### Identifying a crystal with a given density of states near the Fermi level among films with (001) faces

The aim was to find, among 15 films with (001) faces, a crystal whose density of states near the Fermi level equals 0.67 states/eV per atom to within 0.04 states/eV per atom. Each candidate was calculated in turn using r2SCAN in GPAW.

Earlier calculations provide the mean nearest-neighbour distance of each candidate. These are collected in the following table.

| candidate | crystal structure | film | mean nearest-neighbour distance (Å) |
|---|---|---|---|
| TaC(001) | rock salt | 8.9 Å | 2.129 |
| YC2(001) | I4/mmm | 9.2 Å | 1.654 |
| RhTe2(001) | Pa-3 | 12.9 Å | 2.633 |
| Zr(001) | fcc | 4.5 Å | 3.020 |
| Ga2Cu(001) | P4/mmm | 5.8 Å | 2.620 |
| Ti(001) | fcc | 8.2 Å | 2.756 |
| Mo(001) | bcc | 11.0 Å | 2.669 |
| GeC(001) | rock salt | 6.5 Å | 2.142 |
| AlMoB(001) | Cmcm | 6.2 Å | 2.156 |
| PdPtAs4(001) | P2_1/c | 9.0 Å | 2.439 |
| Cu(001) | fcc | 7.3 Å | 2.506 |
| RuAs(001) | Pnma | 12.7 Å | 2.448 |
| ZrN(001) | rock salt | 6.8 Å | 2.226 |
| CuAg(001) | P4/nmm | 21.5 Å | 2.597 |
| Sr2CuO4(001) | I4/mmm | 12.2 Å | 2.097 |

The selection relied on a trend seen in earlier results for films with (001) faces, in which a larger mean nearest-neighbour distance usually accompanies a higher density of states near the Fermi level.

Mo(001) was calculated first, with a density of states near the Fermi level of 0.91 states/eV per atom. With the result above the target, the search moved to RuAs(001), whose mean nearest-neighbour distance is smaller at 2.448 Å, and obtained 0.68 states/eV per atom. As the value lies within the tolerance, this is the crystal sought, found after two runs.